Which of 13 single layers has an effective electron mass of 0.126 mₑ, within 0.020 mₑ? I calculate the effective electron mass with LDA in GPAW 26.7.0, one candidate at a time. The geometries used here had been relaxed with PBEsol in advance.

I list below the minimum direct gap of each candidate, as known from earlier calculations.

| candidate | minimum direct gap (eV) |
|---|---|
| Sr3SO6 | 2.5 |
| AgBiSb2Se6 | 0.4 |
| PbO | 2.9 |
| Pb3SO6 | 2.7 |
| AgBiAs2Se6 | 0.6 |
| GeSnSb4Se8 | 0.7 |
| Sn3SO6 | 2.3 |
| Mo3Se2S4 | 1.7 |
| MoTe2 | 1.2 |
| AgBiP2Se6 | 1.4 |
| MoS2 | 1.8 |
| SnPHS3 | 2.1 |
| GaIn2Sb3S9 | 1.2 |

My choice was guided by earlier results for single layers. In these, a larger minimum direct gap mostly comes with a larger effective electron mass.

The first candidate is AgBiP2Se6, with an effective electron mass of 0.161 mₑ. To bring the value down, I pick MoTe2, with a smaller minimum direct gap (1.2 eV), and get 0.579 mₑ. The result for MoTe2 moved away from the target, against the rule of thumb, so the minimum direct gap is not all that counts. I continue the search. Since the value is above the target, I choose AgBiAs2Se6, whose minimum direct gap is smaller at 0.6 eV. Its result is 0.099 mₑ. A linear estimate gives a minimum direct gap of about 0.6 eV. The nearest remaining candidate is GeSnSb4Se8 with 0.7 eV, and its result is 0.115 mₑ. With this result, the search is complete. This is the crystal I was after.